# Search over strain along [100] under uniaxial stress for a given uniaxial stress of Ga2In2AsN3 (Pm)

This part of the data set records a search for the strain along [100] under uniaxial stress that brings the uniaxial stress of Ga2In2AsN3 (Pm) to -1.3 GPa, to within 0.3 GPa, using calculations with PET-OMAD-S in UPET. Because runs are possible only at -1.5, -0.75, +0.75 and +1.5 %, any setting outside this list lies beyond what the data set can address.

The initial run is made at -1.5 % and gives -2.8 GPa.

The result up to here was too low. Given that more stretching needs more tensile stress, the appropriate next setting was -0.75 %, and it gave -1.3 GPa. The target is reached at -0.75 %, with -1.3 GPa. This took two runs in all.